Target: a density of 6.98 g/cm³ for HfVSe4 (Pc), within 0.01 g/cm³, reached by adjusting the biaxial strain in the (001) plane. Method: PBEsol, in VASP. The possible settings for a run are limited to -0.75, 0, +0.75 and +1.5 %, so the answer has to be found among these values.

Run 1 is made at 0 %. It gives 7.03 g/cm³. Because stretching a crystal usually lowers its density, a result that is too high tells us which side to search next. The protocol takes +0.75 % and obtains 6.98 g/cm³. The result lies close enough to the target of 6.98 g/cm³, and the search stops after two runs.